**ThGeO4 (I4_1/amd): which strain along [100] under uniaxial stress gave the minimum direct gap we were after**

We wanted to find the strain along [100] under uniaxial stress at which ThGeO4 (I4_1/amd) had a minimum direct gap of 4.84 eV, give or take 0.01 eV. For that we ran r2SCAN+rVV10 in the unnamed code. Only the settings -3, -2, -1 and 0 % are admissible for the calculations.

At -3 %, the starting point, the calculation gave 4.72 eV. That first run, at the outermost setting, gave a value that was too low. Nothing lay past it, so we went the other way to -2 %, and the result was 4.77 eV. From the last two runs, a linear estimate gave about -0.6 %. We could not run exactly there, so we took -1 % and got 4.81 eV. Joining the last two results with a straight line pointed to about -0.2 % for the target. The run at 0 %, the nearest available setting, gave 4.84 eV. This result was close enough to the target of 4.84 eV, and the search ended after four runs.